## Finding the strain along [001] under uniaxial stress that gives InSb (Pmna) the wanted density

Problem: at which strain along [001] under uniaxial stress does the density of InSb (Pmna) reach 6.923 g/cm³, to within 0.010 g/cm³? We answer this with HSE06 calculations in the unnamed plane-wave code. Keep in mind that calculations are available only at -3, -1.5, 0, +1.5 and +3 %, so the answer has to be one of these settings.

The first run, at 0 %, gives 7.020 g/cm³. So far the result is too high. Recall that stretching a crystal usually lowers its density. Following that, we try +3 % next and obtain 6.923 g/cm³. The result lies within the tolerance, and we are done.